### Target lattice parameter b of Zr2Hf2Se3S5 (single layer): determination of the share of S replaced by Te

The share of S replaced by Te is sought at which Zr2Hf2Se3S5 (single layer) has a lattice parameter b of 13.181 Å within 0.030 Å. Each run is a PET-OMAD-S calculation in UPET. The accessible settings are limited to 0, 20, 60, 80 and 100 %.

The first run, at 80 %, gives 13.065 Å.

The result falls short of the target, and one run cannot show the way, so a run at 100 % follows. It yields 13.184 Å.

This meets the target within the tolerance, and no further runs are needed.

Interpolated between runs, 13.181 Å corresponds to about 99.5 %.